Our target is an effective hole mass of 0.583 mₑ, within 0.020 mₑ, among 8 crystals that contain aluminium. The effective hole mass is calculated one crystal at a time with PBEsol in GPAW. From earlier calculations we already know the band gap of each candidate:

```
candidate       structure  band gap (eV)
Al4AsP3             I-42m          1.272
Sc4AlInN6            C2/m          0.891
ZnAlInTe2S2            C2          0.922
Sc3AlInN5              Cm          1.111
Al2BiSb               R3m          0.480
GaAlN2                 Cm          2.874
AlBSbAs               R3m          0.597
KAlSi        half-Heusler          0.303
```

The choice is guided by earlier results for crystals that contain aluminium, in which those with a larger band gap mostly have a larger effective hole mass.

The first candidate, KAlSi, comes out at 0.082 mₑ.

That is too low, so next we take a crystal with a larger band gap: GaAlN2, whose band gap is 2.874 eV. It gives 0.584 mₑ.

This crystal meets the target, and we stop after two runs.